### Screening crystals of three elements by bulk modulus

Here the question is which of 12 crystals of three elements has a bulk modulus of 96 GPa, within 7 GPa. To answer it, I calculate the bulk modulus with PBE in the unnamed plane-wave code, one crystal at a time.

From earlier calculations I already know the mean nearest-neighbour distance of each candidate:

```
candidate,mean nearest-neighbour distance (Å)
TiNb3O8 (Cmmm),2.0109
In3SbAs2 (Pm),2.7054
GaFe2Co (P4/mmm),2.5337
La4Bi3Sb (Pm-3m),3.3150
GaCd3C (Pm-3m),2.5242
InAuSb2 (P-4m2),2.7433
SnSO (P2_13),2.3132
Ba3EuO4 (Pm-3m),2.7349
MgNi3O4 (Pm-3n),1.9411
Cd3Te2Se (P3m1),2.7721
Mg3Zn2O5 (R-3m),2.1319
HfNbN2 (P-6m2),2.2332
```

Among crystals of three elements, a larger mean nearest-neighbour distance mostly goes with a lower bulk modulus, as earlier results show. This tells me which candidate to try.

1. First I calculate TiNb3O8, which gives 229 GPa.
2. Too high, so the next candidate should have a larger mean nearest-neighbour distance. I pick In3SbAs2, with 2.7054 Å, which gives 44 GPa.
3. The linear estimate from the last two results is a mean nearest-neighbour distance of about 2.5102 Å. Among the remaining crystals, GaCd3C with 2.5242 Å is nearest, and its result is 57 GPa.
4. To bring the value up, I go to a crystal with a smaller mean nearest-neighbour distance: SnSO (2.3132 Å). It gives 93 GPa.

The search ends with SnSO, whose value of 93 GPa meets the target of 96 GPa.